## Target change in volume per atom for CaLaTi2O6 (Fm-3m): a search over the pressure

This section describes how I searched for the pressure at which the change in volume per atom of CaLaTi2O6 (Fm-3m) equals −2.3 % within 0.1 %, with calculations at the PBE level in GPAW 26.7.0. Only 1.5, 3, 4.5 and 6 GPa can be used as settings.

The first run, at 1.5 GPa, gives −0.8 %. First run: an extreme setting, and the value is too high. There is nothing further out in that direction, so the search moves the other way. 3 GPa gives −1.6 %. A straight line through the last two runs reaches the target at about 4.3 GPa. The nearest available setting is 4.5 GPa, which gives −2.3 %. That is close enough to the target of −2.3 %, and no further runs were needed.